### Finding the biaxial strain in the (0001) plane that gives Si3Ge (P3m1) a chosen minimum direct gap

At which biaxial strain in the (0001) plane does the minimum direct gap of Si3Ge (P3m1) reach 1.02 eV, within 0.04 eV? Calculations with G0W0@PBE in ABINIT answer this. Before these calculations, the structures had been relaxed with another method, PBEsol. Calculations are available only at the following settings: -2.4, -1.2, 0, +1.2 and +2.4 %.

At +2.4 %, the first calculation gives 0.74 eV. Since the first run already sat at one end of the range of settings and its value was too low, the remaining candidates all lie on one side of it. Of these, 0 % comes next, and it gives 1.23 eV. A straight line through the last two runs reaches the target at about +1.0 %. The nearest available setting is +1.2 %, which gives 1.00 eV. This is within the tolerance of the target, so the search ends here.